The question here is which isotropic strain brings the pressure of Al2Cu (I4/mcm) to −3.9 GPa, with a tolerance of 1.0 GPa. The runs were done with r2SCAN in the unnamed plane-wave code. Runs are possible only at the following settings: -3.49, +1.22, +4.31, +4.43, +5.84 and +5.89 %.

Starting at +4.43 %, we get −11.0 GPa. The current result is too low. We know that compressing the lattice raises the pressure, so we move to +4.31 %, and the value there is −10.7 GPa.

From the last two runs, a linear estimate places the target at about +1.590 %. At +1.22 %, the nearest available setting, we obtain −3.8 GPa. The result lies within the tolerance, and the search is done after three runs.